### Adjustment of strain along [001] under uniaxial stress to meet a mean nearest-neighbour distance specification for Mn2AlCo4Ge (P4/mmm)

Question: at which strain along [001] under uniaxial stress does the mean nearest-neighbour distance of Mn2AlCo4Ge (P4/mmm) reach 2.4472 Å, within 0.0005 Å? Calculations with PBEsol in GPAW are used to answer it. Runs are available only at -1.5, 0, +1.5 and +3 %.

The first run, at 0 %, gives 2.4438 Å. The value so far is too low. Since stretching a crystal usually moves its atoms apart, the next run moves to +3 %, which gives 2.4506 Å. On a linear estimate the target lies at about +1.5 %. Running at the nearest available setting, +1.5 %, yields 2.4470 Å. The result meets the target (2.4472 Å) within tolerance. Search complete.